Finding the pressure at which SiSn2C (R3m) reaches a target Fermi velocity

Using VASP 6.6.1 with rev-vdW-DF2, we search for the pressure that gives SiSn2C (R3m) a Fermi velocity of 7.62 ×10⁵ m/s, accepting any result within 0.05 ×10⁵ m/s of this value. The setup permits computations at 0, 2, 4 and 6 GPa, and no further settings are included in the series.

We begin at 0 GPa, where the calculation yields 6.95 ×10⁵ m/s.

The extreme setting used in the first run produced a value that was too low, which leaves only one side of the range open. The run with 4 GPa follows and gives 7.62 ×10⁵ m/s.

That is close enough to the target, so the search stops at this point, having taken two runs.